The search covers 8 crystals that contain cadmium and seeks a mean nearest-neighbour distance of 2.52 Å, within 0.02 Å. Each step is one PBEsol calculation in GPAW. The mean atomic mass of each candidate is already known:

```
candidate	mean atomic mass (u)
Ga2CdS4 (spinel)	54.30
Sc6CdB2Sb (P4/mmm)	52.55
BeCd2TeSe2 (P3m1)	86.56
ZnCdHg2S4 (P3m1)	88.40
ZnCd2Br4F2 (P4/mmm)	71.98
Cd4SeS3 (Pm-3m)	78.10
MgZn3Cd2O6 (Cm)	45.10
CaCd3Ge (P4/nmm)	89.99
```

For crystals that contain cadmium, a higher mean atomic mass has mostly gone with a larger mean nearest-neighbour distance in earlier results, and the choice follows this. First candidate: CaCd3Ge, with 2.80 Å. The value exceeds the target, so the choice moves to a lower mean atomic mass. ZnCd2Br4F2 (71.98 u) gives 2.33 Å. Linear estimate from the last two results: mean atomic mass about 79.26 u. The nearest remaining candidate, Cd4SeS3 at 78.10 u, gives 2.73 Å. All three runs are done, and none gives the wanted crystal. By the search rule and the results, its mean atomic mass should be between 71.98 u and 78.10 u, but no untried candidate falls there. The closest result was 2.33 Å, for ZnCd2Br4F2.